The question is which of 13 crystals of two elements has a minimum direct gap of 6.03 eV, within 0.20 eV. We calculate the minimum direct gap one candidate at a time with G0W0@PBE in VASP. The geometries were taken as relaxed with rev-vdW-DF2, a different method from the one used for these results.

Each candidate's mean atomic mass is known beforehand and is listed here.

| candidate | structure | mean atomic mass (u) |
|---|---|---|
| GeTe | R3m | 100 |
| SiSe2 | Ibam | 62 |
| MoSe2 | R3m | 85 |
| BN | NiAs type | 12 |
| WTe2 | P6_3/mmc | 146 |
| BN | wurtzite | 12 |
| LiI | I4/mmm | 67 |
| WTe2 | R3m | 146 |
| BN | P6_3/mmc | 12 |
| MoO3 | Cmcm | 36 |
| MoS2 | P6_3/mmc | 53 |
| PbO | P4/nmm | 112 |
| ZnO | rock salt | 41 |

Earlier results for crystals of two elements show that a higher mean atomic mass mostly goes with a smaller minimum direct gap. We use that to guide the choice.

1. Starting with SiSe2, we get a minimum direct gap of 3.11 eV.
2. That is too low, so we move to a crystal with a lower mean atomic mass: BN (NiAs type), at 12 u. It gives 5.95 eV.

That matches the target of 6.03 eV, and the search ends with this crystal.